Suppose we want the mean nearest-neighbour distance of Ta2VCN2 (Amm2) to be 1.946 Å, give or take 0.003 Å. What thickness of a film with (010) faces is needed? Calculations with LDA, using SIESTA 5.4.2, will tell us. Only the following settings are available for the runs: 4.5, 8.9, 13.4 and 17.8 Å.

Starting at 4.5 Å, we obtain 1.906 Å. Our first run sat at one end of the range of settings, and the value it gave was too low. The only way forward is towards the other end, so we try 13.4 Å next and obtain 1.959 Å. Because the target sits between the results at 4.5 Å and 13.4 Å, we run at 8.9 Å next. The result is 1.945 Å. The result is close enough to the target value of 1.946 Å, so no further runs are needed.